Among 10 crystals that contain zinc, the one with a band gap of 0.925 eV, within 0.060 eV, was sought. The band gap was calculated for one candidate at a time at the PBEsol level with VASP. The mean nearest-neighbour distance of each candidate, as known from earlier calculations, is listed in the following table.

| candidate | mean nearest-neighbour distance (Å) |
|---|---|
| Mg3Zn5O8 (Cm) | 1.971 |
| MgZn4Te5 (I-4m2) | 2.649 |
| Zn2TeSe (I-42d) | 2.497 |
| ZnCdGe2P4 (I-4) | 2.359 |
| Zn4Te2SeS (P-42m) | 2.443 |
| ZnCu2SiTe4 (I-42m) | 2.548 |
| Zn2SeS (R3m) | 2.350 |
| ZnAgPO4 (I-4) | 1.721 |
| Zn4Hg2Te3Se3 (P3m1) | 2.539 |
| Zn4CI4 (I4/mmm) | 2.591 |

Candidates were selected with the help of earlier results for crystals that contain zinc, which show that a larger mean nearest-neighbour distance mostly coincides with a smaller band gap.

For Zn4CI4, the first candidate, the band gap was calculated as 0.000 eV. This result is too low, so a crystal with a smaller mean nearest-neighbour distance was chosen next: Mg3Zn5O8, whose mean nearest-neighbour distance is 1.971 Å. It gave 1.445 eV. Since the value exceeded the target, Zn2SeS, with a larger mean nearest-neighbour distance of 2.350 Å, was calculated next, yielding 1.432 eV. The value being above the target, the next candidate was ZnCu2SiTe4, which has a larger mean nearest-neighbour distance (2.548 Å). It gave 0.203 eV. A straight line through the last two results put the target at a mean nearest-neighbour distance of about 2.432 Å. Of the candidates left, Zn4Te2SeS came nearest, at 2.443 Å, and gave 0.907 eV. With this value, the crystal sought was found, and no further candidates were examined.